# Biaxial strain in the (001) plane and the density of Ba2ZrTiO6 (P4/mmm)

We seek the biaxial strain in the (001) plane at which Ba2ZrTiO6 (P4/mmm) has a density of 6.302 g/cm³, within 0.020 g/cm³. The answer comes from rigid-ion Morse calculations in LAMMPS. Only the settings -2, -1, 0, +1 and +2 % are available for runs.

We start at +1 %. The result is 6.068 g/cm³. A value that is too low calls for a change of setting. Since stretching a crystal usually lowers its density, the change went toward -1 %. This gave 6.230 g/cm³. The last two runs define a straight line. It meets the target near -1.9 %. The nearest setting we can use is -2 %, which gives 6.310 g/cm³. This is within the tolerance, and the search ends.